For HfWSe2S2 (P3m1), the pressure is changed until the lattice parameter a is 3.373 Å, within 0.001 Å. All runs are done with PBE+D3(BJ) in GPAW 26.7.0. Only the values 0, 0.5, 1 and 2 GPa can be sampled in the calculations.

We start at 0 GPa. The result is 3.386 Å.

The value so far is too high. We know that pressure usually shortens the lattice parameters. The next run therefore used 1 GPa. It gave 3.373 Å. The result is within the tolerance, so the search stops. In total we made two runs.